The aim here is to find the biaxial strain in the (0001) plane at which the minimum direct gap of AlGa4P4N (R3m) reaches 0.85 eV, within 0.02 eV. Calculations with HSE06 in the unnamed code provide the answer. Because runs can only be performed at -4.5, -3, -1.5 and 0 %, the question comes down to choosing among these settings.

A first calculation at 0 % yields 0.92 eV. The search began at the edge of the range, where the result turned out too high. That narrowed the options to settings on one side only, and the following run, with -3 %, gives 0.74 eV.

A linear estimate from the last two runs points to roughly -1.2 %, so the next run uses the nearest available setting, -1.5 %, and yields 0.85 eV. The result sits close enough to the target to count as a hit, and the search finishes after three runs.

The following table brings all of the runs together, keeping the order in which they were done.

```
strain (%)  minimum direct gap (eV)
0                              0.92
-3                             0.74
-1.5                           0.85
```